Among 13 crystals of three elements, we look for one with a longitudinal speed of sound of 7.136 km/s, to within 0.200 km/s. Calculations use optPBE-vdW in VASP, one candidate per run. The table below gives the known mean atomic mass of every candidate.

| candidate | structure | mean atomic mass (u) |
|---|---|---|
| InCu2Au | P4/mmm | 109.72 |
| InAuPd2 | P4/mmm | 131.16 |
| ZnBeTe2 | P3m1 | 82.40 |
| SrAgO2 | P4/mmm | 56.87 |
| TiVN2 | P4/mmm | 31.71 |
| Ca3PbF8 | Pm-3m | 39.95 |
| CuScO2 | R-3m | 35.12 |
| BaSiO3 | cubic perovskite | 42.68 |
| InCuO2 | R-3m | 52.59 |
| CaPb3F8 | Pm-3m | 67.81 |
| InNi2Au | P4/mmm | 107.29 |
| NaAlTe2 | I-42d | 76.29 |
| NbAlO4 | P2_12_12 | 30.65 |

Earlier results for crystals of three elements show that those with a higher mean atomic mass mostly have a lower longitudinal speed of sound. We use this to guide the choice. First up is BaSiO3, which gives 7.372 km/s. The value is above the target. A higher mean atomic mass is therefore sought, and SrAgO2 (56.87 u) is calculated next, giving 5.065 km/s. Because the result is too low, InCuO2 is calculated next. Its mean atomic mass of 52.59 u is lower, and it yields 5.228 km/s. The search comes up empty this time. Every result so far, together with the rule we followed, points to a mean atomic mass between 42.68 u and 52.59 u for the wanted crystal. Yet no untried candidate has a value in that window. BaSiO3 came closest, with 7.372 km/s.